## Choosing the biaxial strain in the (001) plane for Mg3ZnO4 (C2/m) to reach a set mean nearest-neighbour distance

For Mg3ZnO4 (C2/m), the aim is a mean nearest-neighbour distance of 2.098 Å within 0.001 Å. The biaxial strain in the (001) plane is varied, and each setting is calculated with rigid-ion Morse in LAMMPS. We were able to run the calculations at 0, +0.5, +1 and +1.5 %, and at no other settings.

The first run, at 0 %, gives 2.103 Å. The starting setting was at one end of the range, and the value it produced is too high. This leaves only settings on one side to try. We therefore continue with +0.5 %, which yields 2.102 Å. The direction was right and the step too short. A run further on, at +1.5 %, gives 2.093 Å. From a straight line through the latest two values, the target falls at roughly +0.94 %. Running the nearest setting, +1 %, gives 2.098 Å. This is within the tolerance of the target, so the search ends here.